The film height of HgSnTeSe (single layer) should come to 4.85 Å, within 0.01 Å. I searched for the biaxial strain in its plane that does this, using PBEsol in GPAW. We can only run it at 0, +0.75, +1.5 and +2.25 %.

The starting point was 0 %, which gave 5.01 Å. The first run used a setting at one end of the range, and its value was too high. So only settings on one side are left. Next I tried +1.5 %. It gives 4.90 Å. Drawing a straight line through the last two points gives about +2.18 %. The closest I could run was +2.25 %, which gave 4.85 Å. This lies within the tolerance of the target. The search took three runs.